This search varies the biaxial strain in the (010) plane for GaInO3 (Cm). The target volume per atom is 11.89 Å³, within 0.02 Å³. Each run is a calculation with PBEsol in the unnamed code. Only the settings -2.4, -1.6, -0.8 and 0 % can be computed.

First run at −1.6 %. Result: 11.77 Å³.

The value is too low. We know that stretching a crystal usually gives it more volume. So we move to −0.8 %. The result is 11.90 Å³. The target 11.89 Å³ is met within the tolerance. The search ends here.